In this protocol the elastic constant C12 of 10 crystals that contain silver is calculated one crystal after the other with WC in SIESTA 5.4.2 until one of them reaches 32.76 GPa within 3.00 GPa.

Earlier calculations provide the formation energy for every candidate, and these values are collected in the table below.

```
candidate   structure  formation energy (eV/atom)
BaAg2Se2       I4/mmm                     -0.9612
InAgS2          I-42d                     -0.4805
AlAgTe2         I-42d                     -0.2481
CuAg3      Cu3Au type                      0.0803
Ba3AgN       P6_3/mmc                     -0.4995
BaAgBi       P6_3/mmc                     -0.7060
AgAu3      Cu3Au type                     -0.0474
ZnAg3      Cu3Au type                     -0.0414
Al2NiAg          R-3m                     -0.2439
InAgSe2          R-3m                     -0.3499
```

Among crystals that contain silver, a higher formation energy has in earlier results mostly gone together with a higher elastic constant C12. The search uses this to decide which candidate to try.

For Al2NiAg, with which the search opens, the result is 106.65 GPa.

This is too high, so the next candidate should have a lower formation energy. We choose BaAgBi, whose formation energy is -0.7060 eV/atom, and obtain 39.09 GPa.

The result is above the target, so we continue with BaAg2Se2, a candidate with a lower formation energy (-0.9612 eV/atom), and obtain 34.04 GPa.

With this value inside the tolerance, the crystal sought has been found, and the search ends after three runs.